# Longitudinal speed of sound of AlOs (CsCl type) as a function of share of Os replaced by Ni, and where it meets the target

The question here is at which share of Os replaced by Ni the longitudinal speed of sound of AlOs (CsCl type) reaches 6.83 km/s, within 0.06 km/s. I answered it with PBEsol calculations in VASP. Keep in mind that we can run it at 0, 25, 50, 75 and 100 %, and at no other setting.

Starting at 75 %, the result was 6.19 km/s.

This is below the target, but a single run doesn't show which way to move. A second run at 100 % gave 6.81 km/s. That meets the target within the tolerance, so there was no need to go further. In all, the search used two runs.